### Screening crystals of three elements for a target effective hole mass

This search covers 13 crystals of three elements. The target is an effective hole mass of 1.83 mₑ, within 0.07 mₑ. PBE+D3(BJ) calculations in CP2K 2026.2 are run for one candidate at a time. The atomic positions and cell shapes were taken from a prior PBE relaxation.

Earlier calculations give the minimum direct gap for every candidate. The following table lists them.

| candidate | minimum direct gap (eV) |
|---|---|
| CsK3Cl4 (R-3m) | 4.87 |
| Mg6SeS5 (P3m1) | 2.66 |
| AlB2N3 (Imm2) | 3.32 |
| La4S5O (Cm) | 2.44 |
| Al3In4P7 (R3m) | 1.20 |
| Zn6SeS5 (P3m1) | 1.46 |
| B4SbP3 (P-43m) | 0.95 |
| Ba3AlAs3 (Cmce) | 0.72 |
| Ga3AlN4 (Pm) | 2.23 |
| Al4GaAs5 (R3m) | 1.13 |
| Al5GaP6 (Cm) | 2.03 |
| AlIn4P5 (I-4) | 0.89 |
| RbBiO2 (R-3m) | 1.63 |

Within crystals of three elements, the minimum direct gaps and effective hole masses from earlier results mostly rise together. A larger minimum direct gap thus points to a larger effective hole mass. This guides which candidate is tried next.

The search begins with Ba3AlAs3, which gives an effective hole mass of 0.74 mₑ. Too low, so we move to a larger minimum direct gap. The candidate is AlB2N3, at 3.32 eV. The calculation yields 0.75 mₑ. This is too low. A crystal with a larger minimum direct gap is next: CsK3Cl4, with 4.87 eV. It gives 1.84 mₑ. The tolerance is met by this crystal. The search took three runs in total.